**NiPt2IrSi4 (Pm): solving for the strain along [001] under uniaxial stress that yields a given mean nearest-neighbour distance**

At what strain along [001] under uniaxial stress does NiPt2IrSi4 (Pm) reach a mean nearest-neighbour distance of 2.4054 Å, to within 0.0007 Å? To find out, we run PBE calculations in VASP at several settings. You can choose from -1.5, 0, +1.5 and +3 %. Other settings cannot be run.

Our first setting is 0 %, which gives 2.3956 Å. We know that stretching a crystal usually moves its atoms apart. With the current value too low, the workflow steps to +1.5 % and obtains 2.4005 Å. From the last two runs, a linear estimate lands at about +3.0 %. The closest setting we have is +3 %. There the value is 2.4055 Å. The result falls within the tolerance, which completes the search.

For reference, here are all of the runs from this section in the order they were made.

| strain (%) | mean nearest-neighbour distance (Å) |
|---|---|
| 0 | 2.3956 |
| 1.5 | 2.4005 |
| 3 | 2.4055 |